The question is which of 9 crystals that contain tellurium has a band gap of 0.582 eV, within 0.050 eV. I calculate the band gap with SCAN in GPAW, one candidate at a time. I relaxed the crystal structures beforehand with LDA, a different method from the one behind these values.

Here is the known mean atomic mass of every candidate.

| candidate | mean atomic mass (u) |
|---|---|
| Cd3Te2Se (P3m1) | 112 |
| Zn4TeSe2S (Amm2) | 72 |
| Hg4TeSe2S (Amm2) | 140 |
| YInAg2Te4 (I-4) | 116 |
| Cd2TeSe (P3m1) | 108 |
| Cd2TeSe (P-4m2) | 108 |
| AgInTe2 (I-42d) | 119 |
| HgTe (wurtzite) | 164 |
| TlTe (I4/mcm) | 166 |

Among crystals that contain tellurium, a higher mean atomic mass mostly goes with a smaller band gap, according to earlier results. That guides which candidate I try. TlTe goes first, at 0.000 eV. Too low, so I move to a lower mean atomic mass. Hg4TeSe2S has 140 u and comes out at 0.000 eV. Since the result lies below the target, I pick Cd2TeSe (P3m1), whose mean atomic mass is lower at 108 u. It gives 0.615 eV. This meets the target 0.582 eV within the tolerance, and the search ends with this crystal.